### A screen of crystals that contain lead for a chosen density

Among 15 crystals that contain lead, one with a density of 6.3 g/cm³, within 0.1 g/cm³, was searched for by calculating candidates one by one with PET-OMAD-S in UPET. The mean atomic mass of each candidate is already known and listed below.

```
candidate       structure  mean atomic mass (u)
Nb2PbO6                R3                    54
LaPb3S4             Pm-3m                   111
MgPb4Te2Se3           R3m                   135
GeSnPb6             P-42m                   179
Si4Ge3Pb2C3          P3m1                    65
SnPbF4             C222_1                    67
KPb3                 R-3m                   165
Cd4PbSe2S3           I4mm                    91
Si2Ge4SnPb           Fmm2                    84
Y3PbC               Pm-3m                    97
Si2Sn3Pb3            P3m1                   129
PbClF        half-Heusler                    87
Y3PbS4              Pm-3m                    75
SrPb                 Cmcm                   147
PbBr2                Pnma                   122
```

Guided by earlier results for crystals that contain lead, candidates were chosen on the basis that a higher mean atomic mass mostly goes with a higher density among them.

The first candidate, Cd4PbSe2S3, gives a density of 6.8 g/cm³.

Being too high, the value calls for a lower mean atomic mass. For SnPbF4, with 67 u, the result is 6.3 g/cm³.

No other candidates were needed, because this crystal meets the target of 6.3 g/cm³ within the tolerance.